For CdAs2 (I4_122), I look for the pressure that brings the mean nearest-neighbour distance to 2.5000 Å, with a tolerance of 0.0010 Å. Each run is an LDA calculation in Quantum ESPRESSO. The settings at which I am able to carry out runs are 0, 1.5, 3 and 4.5 GPa.

A run at 0 GPa comes first, and it yields 2.5101 Å. My result is too high at this point. Since pressure usually brings the atoms closer together, the next setting should be 1.5 GPa. It gives 2.4993 Å. With 2.4993 Å at 1.5 GPa, the target of 2.5000 Å is met after two runs. If I interpolate between the runs, the value of exactly 2.5000 Å lies at about 1.40 GPa.